**Search for a target band gap among crystals that contain magnesium**

Using HSE06 in VASP, the band gap of 9 crystals that contain magnesium is calculated one candidate at a time until one lies within 0.1 eV of 8.3 eV. The geometries were taken from an earlier relaxation with PBEsol.

Each candidate's mean atomic mass is known beforehand and is given here.

| candidate | structure | mean atomic mass (u) |
|---|---|---|
| MgNi5Te6 | P-31m | 90.28 |
| MgAg2GeS4 | Ama2 | 55.11 |
| MgZn2BeS4 | R3m | 36.54 |
| MgZnO2 | P4/mmm | 30.42 |
| Mg2SeS | P4/mmm | 39.91 |
| Mg3ZrHf2O9 | P4/mmm | 44.34 |
| Mg3ZnF8 | C2/m | 24.19 |
| MgZnSi2N4 | Pc | 25.24 |
| MgCd3TeSe3 | P3m1 | 90.76 |

The choice is guided by earlier results for crystals that contain magnesium, in which a higher mean atomic mass mostly coincides with a smaller band gap.

The first candidate is Mg3ZrHf2O9, with a band gap of 2.0 eV.

Being below the target, this calls for a lower mean atomic mass. Mg3ZnF8, at 24.19 u, gives 8.3 eV.

This result lies within the tolerance, so this crystal is the one looked for.